### Adjusting pressure to obtain a given volume per atom for SrZrAl2O6 (P4/mmm)

This section determines the pressure at which SrZrAl2O6 (P4/mmm) attains a volume per atom of 9.890 Å³, within 0.020 Å³, using rigid-ion Morse calculations carried out in LAMMPS. Calculations are available at 0, 3, 6 and 9 GPa and at no other settings.

The search opens with a run at 0 GPa, which gives 10.172 Å³.

The value so far is too high. Since pressure lowers the volume per atom, the next setting is 6 GPa, which gives 9.899 Å³.

With this result inside the tolerance, the search stops here, having taken two runs.